Using the strain along [100] under uniaxial stress to reach a given volume per atom for LiNbSO (Pmm2)

The task is to find the strain along [100] under uniaxial stress at which LiNbSO (Pmm2) has a volume per atom of 15.168 Å³, within 0.010 Å³. The calculations are carried out with PBE in VASP. Calculations are possible at -2.4, -1.6, -0.8 and 0 %, but not at any setting in between.

Starting at 0 %, we obtain 15.381 Å³. At this stage the value is too high. We know that stretching a crystal usually gives it more volume, so we move to -0.8 % and obtain 15.308 Å³.

A straight line through the last two runs reaches the target at about -2.33 %. The nearest available setting is -2.4 %, which gives 15.162 Å³. This result is close enough to the target, so no further runs are needed.